Calculations with MACE-MPA-0, run in MACE, can tell us at which strain along [1-100] under uniaxial stress the volume per atom of SiGe2Sn (P3m1) comes to 25.355 Å³, within a tolerance of 0.030 Å³. The calculations can only be carried out at a fixed set of settings, namely -3, -1.5, 0, +1.5 and +3 %.

The search opens at 0 %, with a result of 25.271 Å³.

With the current result too low, physics offers a clear hint: stretching a crystal usually gives it more volume. Following that hint, the search moves to +1.5 %, which gives 25.423 Å³. The target of 25.355 Å³ falls in the gap between two neighbouring settings, 0 % and +1.5 %. Both results stay outside the tolerance, so no setting qualifies. The best available is +1.5 %, giving 25.423 Å³, while a straight-line estimate between the two points to about +0.8 %.